### How the biaxial strain in the (001) plane is chosen to give MnFe2Ni5Pd4 (Pmm2) a wanted strain normal to the plane

At which biaxial strain in the (001) plane does the strain normal to the plane of MnFe2Ni5Pd4 (Pmm2) come to -2.34 %, within 0.20 %? This is found out here by a series of calculations with PET-OMat-S, carried out in UPET. The choice of settings is limited, since a run can be set up only at -2, -1, +1 and +2 %.

To begin with, a calculation is made at +1 %. It gives -1.11 %. The result obtained so far is too high. This can be corrected by using the fact that a crystal that is stretched in a plane usually gets thinner across it. On that basis +2 % is chosen, giving -2.28 %. The difference from the target, -2.34 %, is now within the tolerance, so the search can be ended.